# Band gap of crystals of space group P1: search for a target value

The aim is a crystal among 11 crystals of space group P1 whose band gap is 1.114 eV, within 0.100 eV. The band gap is obtained with PBE in CP2K for one candidate after another.

Earlier calculations provide the volume per atom of all candidates. They are listed here.

| candidate | volume per atom (Å³) |
|---|---|
| AlGa2In3As6 | 26.77 |
| ZrHf2SnO8 | 11.99 |
| HfW3Se8 | 20.55 |
| Y2AlGa2InN6 | 14.20 |
| ZrTiSi2O8 | 21.76 |
| Al2Ga4As3P3 | 22.39 |
| Hf2TiGeO8 | 10.85 |
| TaNbP2 | 15.98 |
| AlGa5Sb2As4 | 25.97 |
| Si2GePbN4O2 | 14.46 |
| Si3GeSeN4O | 13.38 |

Among crystals of space group P1, a larger volume per atom has mostly gone with a smaller band gap in earlier results. The search uses this to pick the next candidate.

First, AlGa5Sb2As4 is calculated: 0.000 eV.

This is too low, so a crystal with a smaller volume per atom is next: ZrTiSi2O8, at 21.76 Å³. It gives 4.074 eV.

Too high, so the search moves to a larger volume per atom. Al2Ga4As3P3, with 22.39 Å³, gives 1.118 eV.

This crystal meets the target of 1.114 eV, so the search stops here.